**Fe6TeSe5 (R32): the pressure that gives a chosen lattice parameter a**

For Fe6TeSe5 (R32), the pressure is sought at which the lattice parameter a equals 6.38 Å to within 0.01 Å. The runs use PBE in VASP 6.6.1. Calculations can be done at 0, 2, 4 and 8 GPa and at no other setting.

A first calculation at 8 GPa yields 6.17 Å. It is known that pressure usually shortens the lattice parameters. With the current value too low, the search continues at 2 GPa, which yields 6.31 Å. The last two runs, joined by a straight line, point to about −1.0 GPa. At 0 GPa, the nearest setting available, the result is 6.38 Å. This is within the tolerance, and the search ends.

The table below lists every run described above, in the order in which it was made.

| pressure (GPa) | a (Å) |
|---|---|
| 8 | 6.17 |
| 2 | 6.31 |
| 0 | 6.38 |